To find the biaxial strain in the (001) plane at which Ba2HfPbO6 (P4/mmm) has a minimum direct gap of 0.434 eV (within 0.005 eV), calculations were run with PBE using the unnamed plane-wave code. The data set contains runs for 0, +1, +2 and +3 %, and for no other settings.

At 0 %, the first calculation gives 0.538 eV. The search started at one end of the available settings. That first value is too high, so the remaining candidates all lie on one side, and +1 % comes next. Its result is 0.508 eV. The last two runs define a straight line that meets the target at about +3.5 %. The nearest setting available is +3 %, where the calculation gives 0.433 eV. The result is within the tolerance, so the search stops here.

The runs described above are summarised in the table below, in the order in which they were performed.

<table>
<tr><th>strain (%)</th><th>minimum direct gap (eV)</th></tr>
<tr><td>0</td><td>0.538</td></tr>
<tr><td>1</td><td>0.508</td></tr>
<tr><td>3</td><td>0.433</td></tr>
</table>